**The hunt through sulfur-doped crystals for a given maximum gap near the Fermi level**

The search covers 11 sulfur-doped crystals, looking for one with a maximum gap near the Fermi level of 4.104 eV, within 0.200 eV. Each candidate is calculated separately with HISS in the unnamed code. Earlier calculations give the change in volume per atom of each candidate, as listed below.

```
candidate	crystal structure	defect	change in volume (%)
GaAgO2	Pna2_1	S-doped, cell of 32 atoms	2.938
PbSe2	I4/mcm	S-doped, cell of 24 atoms	-0.800
ZnGeO3	Pnma	S-doped, cell of 40 atoms	3.683
Cu3PSe4	Pmn2_1	S-doped, cell of 32 atoms	-1.006
BaWO4	I4_1/a	S-doped, cell of 24 atoms	4.965
MgSe	zinc blende	S-doped, cell of 54 atoms	-0.554
SrTiO3	I4/mcm	S-doped, cell of 40 atoms	3.402
InAgSe2	I-42d	S-doped, cell of 40 atoms	-0.647
MgWO4	P2/c	S-doped, cell of 24 atoms	9.640
ZnAl2O4	spinel	S-doped, cell of 28 atoms	4.689
PbO2	Pa-3	S-doped, cell of 48 atoms	2.097
```

A pattern from earlier results for sulfur-doped crystals helps here: those whose change in volume per atom is larger mostly have a maximum gap near the Fermi level that is larger. For S-doped PbO2, the first candidate, the result is 0.449 eV. The value is below the target, so the next choice is S-doped MgWO4, with a larger change in volume per atom of 9.640 %, and it gives 4.029 eV. That is close enough to the target to end the search, after two runs, with this crystal.